Which of 10 crystals of space group P6_3/mmc has a net spin moment per atom of 4.1 μB, within 0.1 μB? We calculate net spin moment per atom for one candidate at a time, at the PBE level with the unnamed plane-wave code. From earlier calculations, the mean nearest-neighbour distance of every candidate is already known and is given in the following table.

| candidate | mean nearest-neighbour distance (Å) |
|---|---|
| BaVS3 | 2.574 |
| ScFe2 | 2.589 |
| RbNiCl3 | 2.643 |
| Ba3LaRu2O9 | 2.170 |
| Nd | 3.640 |
| VPbS3 | 2.550 |
| Pr2Co2I | 2.800 |
| NiAgO2 | 2.002 |
| KBa3Ru2O9 | 2.143 |
| Ba3NaRu2O9 | 2.146 |

For crystals of space group P6_3/mmc, earlier results show that a larger mean nearest-neighbour distance mostly goes with a larger net spin moment per atom. This trend guides the choice of the next candidate. We begin with ScFe2, obtaining 0.9 μB. A larger mean nearest-neighbour distance is needed, and Nd (3.640 Å) is calculated next, returning 4.1 μB. The result matches the target of 4.1 μB, so this crystal is the one sought.